### Crystals that contain indium and their band gaps: finding the one we needed

We had 9 crystals that contain indium and wanted one with a band gap of 0.24 eV, give or take 0.03 eV. Each candidate took its own PBE calculation in the unnamed plane-wave code, one after the other. The table below gave the volume per atom for every candidate, taken from earlier calculations.

```
candidate            volume per atom (Å³)
Ga4InBi5 (R3m)                       34.9
In7Sb3As3P (P1)                      31.9
Ga2InB3P3N3 (P31m)                   12.7
Ga2InAs2P (Imm2)                     24.5
InCu2Sb (P-6m2)                      19.4
AlInSiGeO7 (P1)                      11.5
Ga2In2AsP3 (Cmm2)                    24.3
Ga3InN4 (Cm)                         12.8
In4Co5NiAgPd (Pmm2)                  17.1
```

The choice was guided by earlier results for crystals that contain indium, where those with a larger volume per atom mostly had a smaller band gap.

We started with In4Co5NiAgPd, which gave 0.00 eV. Since the result was below the target, we moved to a smaller volume per atom and took Ga2InB3P3N3 (12.7 Å³), which gave 0.25 eV. So this crystal was the one, and the search ended.